The target is a band gap of 2.990 eV, within 0.200 eV. The candidates are 13 films with (100) faces. Each is calculated in turn with r2SCAN in the unnamed code. From earlier calculations we have the following mean nearest-neighbour distances.

```
candidate       crystal structure    film  mean nearest-neighbour distance (Å)
Hf2N2O(100)                  C2/m  11.1 Å                                 2.08
Na3VO4(100)                 I-42m   5.0 Å                                 1.88
AuSnAs(100)                    C2  10.0 Å                                 2.55
NbSiAs(100)                P4/nmm  10.4 Å                                 2.58
Na3BiO4(100)                I-42m   5.2 Å                                 2.07
Al2GaInN4(100)                I-4  11.3 Å                                 1.88
ScHfTaO6(100)              P4_2nm   4.8 Å                                 1.91
ZrTiO4(100)                Pmn2_1   7.8 Å                                 1.85
MgZn4S5(100)                 Imm2   5.7 Å                                 2.29
Ba2ZrO4(100)               I4/mmm   8.3 Å                                 2.22
ZrGeTe(100)                P4/nmm   7.7 Å                                 2.79
Nb8Au(100)                 I4/mmm  14.5 Å                                 2.79
Sr2ZrSnO6(100)             P4/mbm   8.7 Å                                 2.11
```

The choice rests on earlier results for films with (100) faces. There, a larger mean nearest-neighbour distance mostly comes with a smaller band gap.

The search begins with Na3VO4(100). It gives 3.423 eV.

The value is too high. We choose ScHfTaO6(100), whose mean nearest-neighbour distance is larger, at 1.91 Å. It returns 4.506 eV.

ScHfTaO6(100) did not behave as expected. Its value moved away from the target. The mean nearest-neighbour distance alone does not decide the result. We continue. Result too high. Moved to a larger mean nearest-neighbour distance with Ba2ZrO4(100) (2.22 Å): 3.234 eV.

A straight line through the last two results puts the target at a mean nearest-neighbour distance of about 2.28 Å. Among those left, MgZn4S5(100) comes nearest, at 2.29 Å. It gives 3.083 eV.

This matches the target of 2.990 eV. The crystal sought is found after four runs.